For Sb (R-3m), the aim is to locate the biaxial strain in the (0001) plane at which the Drude plasma energy equals 2.25 eV within 0.03 eV. The runs below were done with r2SCAN in the unnamed plane-wave code. The geometries are taken from an earlier relaxation carried out with PBEsol. Calculations for this entry are available only at -1, 0, +1 and +2 %.

The opening run is made at 0 % and comes out at 2.43 eV.

The result is above what is sought. To learn which way the setting should change, a second calculation is done at +2 %, which gives 2.77 eV.

Taking a straight line through the previous two runs, the target falls at about -1.1 %, and the closest setting that can be used, -1 %, produces 2.27 eV.

With this the result falls inside the tolerance, so no further runs are needed.